The question is which of 14 crystals of space group P3m1 that contain arsenic has a mean nearest-neighbour distance of 2.5569 Å, to within 0.0200 Å. Candidates are calculated one after the other with LDA in VASP. The table below lists the candidates together with their mean atomic mass, which is already known.

```
candidate      mean atomic mass (u)
In3SbAsP                      95.35
TaWMo3As5                    102.72
Ga3SbAsP                      72.80
GaIn2SbAs2                    95.16
ZnSiAs2                       60.83
Al3Ga5SbAs4N3                 55.81
B6Sb5As                       62.38
AlGaAs4P3N3                   44.28
Ga2AsP                        61.34
Al3SbAsP                      51.43
B3SbAsP                       43.35
Al2InAs3                      65.59
Al6SbAs3N2                    44.70
Ga6Sb5As                      91.84
```

For crystals of space group P3m1 that contain arsenic, those with a higher mean atomic mass have mostly shown a larger mean nearest-neighbour distance in earlier results. The choice of the next candidate follows this pattern.

1. For the first candidate, Ga2AsP, the mean nearest-neighbour distance is 2.3699 Å.
2. The target lies above this value. The next crystal should have a higher mean atomic mass, and Ga3SbAsP, at 72.80 u, is chosen. Its result is 2.4146 Å.
3. The result is below the target. Moving to a higher mean atomic mass leads to GaIn2SbAs2, whose mean atomic mass is 95.16 u. The calculation gives 2.5615 Å.

It meets the target of 2.5569 Å within the tolerance. The search ends after three runs.